Effect of biaxial strain in the (001) plane on the strain normal to the plane of AlIn3P4 (P-43m)

Calculations with r2SCAN, performed in the unnamed plane-wave code, are used to determine the biaxial strain in the (001) plane at which AlIn3P4 (P-43m) attains a strain normal to the plane of -2.666 %, within 0.300 %. The setting can take only the values -2.4, -1.2, +1.2 and +2.4 %, and no others are available for calculation.

Starting at -2.4 %, the calculation gives 2.507 %. At this stage the result was too high. It is known that a crystal that is stretched in a plane usually gets thinner across it. Accordingly, the search moved to +1.2 %, where the calculated value was -1.295 %. A linear estimate from the last two runs places the target near +2.5 %. The closest available setting is +2.4 %, which gives -2.625 %. This satisfies the tolerance. In total the search comprised three runs.